**Determination of the pressure at which Si3N4 (P6_3/m) attains a target minimum direct gap**

For Si3N4 (P6_3/m), the pressure giving a minimum direct gap of 4.477 eV, with a tolerance of 0.006 eV, was searched for. The calculations were carried out at the PBE+D3(BJ) level using SIESTA 5.4.2. No runs can be carried out except at 0, 3, 6 and 9 GPa.

The search was started at 0 GPa. The result was 4.353 eV.

A value below the target was obtained in the first run, which used a setting at one end of the range. The search is therefore continued on the one remaining side, with 3 GPa. The result is 4.397 eV.

The last two results, joined by a straight line, place the target at about 8.5 GPa. At 9 GPa, the nearest setting available, 4.478 eV was obtained.

This lies within the tolerance, and the search is ended.